### TiO2 (I4_1/amd): band gap against biaxial strain in the (001) plane

We look for the biaxial strain in the (001) plane that brings the band gap of TiO2 (I4_1/amd) to 2.443 eV. A deviation of 0.020 eV is allowed. The method is r2SCAN, in VASP 6.6.1. We can run the calculation at -2, -1, 0, +1 and +2 % only.

First run: 0 %. Result: 2.534 eV. The result is too high. To find which way to go, the next run is at +1 %. It gives 2.438 eV. This is within the tolerance of the target value. We stop here after two runs.